The aim was to find the strain along [100] under uniaxial stress at which the volume per atom of TiO2 (P4_2/mnm) came to 10.353 Å³, within 0.005 Å³. The runs used PBEsol in VASP. Only a fixed set of settings was available for the simulations: -2, -1, 0, +1 and +2 %.

The initial run was made at +2 % and gave 10.396 Å³.

With the current value too high, the search drew on a basic fact: stretching a crystal usually gives it more volume. Following it, the next run was made at 0 % and gave 10.352 Å³.

This result fell within the tolerance, so no further runs were needed. In all, the search took two runs.

Between the runs, the precise target of 10.353 Å³ corresponded to roughly +0.05 %.